There are 16 crystals of two elements to choose from. We want one with a mean nearest-neighbour distance of 2.57 Å, give or take 0.04 Å. We calculate one candidate at a time with WC in Quantum ESPRESSO.

The table below gives the known mean atomic mass of every candidate.

| candidate | structure | mean atomic mass (u) |
|---|---|---|
| PtPb | NiAs type | 201 |
| Al3Rh | Cu3Au type | 46 |
| Li2O | antifluorite | 10 |
| VF2 | rutile | 30 |
| LaAg | CsCl type | 123 |
| LaSe | rock salt | 109 |
| AlCo | CsCl type | 43 |
| Ti3Pd | Pm-3n | 63 |
| TaV2 | cubic Laves | 94 |
| YGa2 | P6/mmm | 76 |
| ScN | rock salt | 29 |
| AuSn2 | fluorite | 145 |
| NiRu | P4/mmm | 80 |
| NiAu | P4/mmm | 128 |
| ScN | P6_3/mmc | 29 |
| GeSe | rock salt | 76 |

The choice was guided by earlier results for crystals of two elements. In that group, those with a higher mean atomic mass mostly have a larger mean nearest-neighbour distance. For LaAg, the first candidate, we get 3.25 Å. The result is above the target. The next candidate should have a lower mean atomic mass. We choose ScN (rock salt), at 29 u. It gives 2.24 Å. Fitting a straight line to the last two results, we expect the target at a mean atomic mass of about 60 u. The best match left is Ti3Pd, with 63 u. This gives 2.57 Å. This is within the tolerance. So this crystal is the one, found after three runs.